## Matching a wanted band gap within crystals of three elements

The aim is to find which of 11 crystals of three elements has a band gap of 1.40 eV to within 0.10 eV. Candidates are taken one at a time and calculated with HSE06@PBE in GPAW 26.7.0. The crystal structures had been relaxed with r2SCAN before these calculations.

Below are the candidates together with their known mean atomic mass.

| candidate | mean atomic mass (u) |
|---|---|
| GeSn2N4 (P2_1/m) | 52 |
| La3NbO7 (Cmcm) | 57 |
| Y2Mg3As4 (P-43m) | 61 |
| ZrGeO4 (P2_1/c) | 38 |
| ZnIn2S4 (Aem2) | 60 |
| HgPbS2 (P3m1) | 118 |
| Hf2N2O (I4/mmm) | 80 |
| HfGe2N4 (Pm) | 54 |
| In2TeS2 (I4_1md) | 84 |
| MgRh2O4 (spinel) | 42 |
| ZnGeO3 (R-3) | 37 |

In crystals of three elements, as earlier results show, the band gap mostly decreases as the mean atomic mass becomes higher. This served as our guide in the search.

The first candidate is MgRh2O4, and its band gap comes out as 2.90 eV.

To bring the value down, we take Hf2N2O, which has a higher mean atomic mass (80 u). This gives 3.13 eV.

The result for Hf2N2O moved away from the target, against the rule of thumb, so the mean atomic mass is not all that counts. We continue the search. To bring the value down, we take HgPbS2, which has a higher mean atomic mass (118 u). This gives 1.40 eV.

This is the crystal we were looking for, so the search ends here.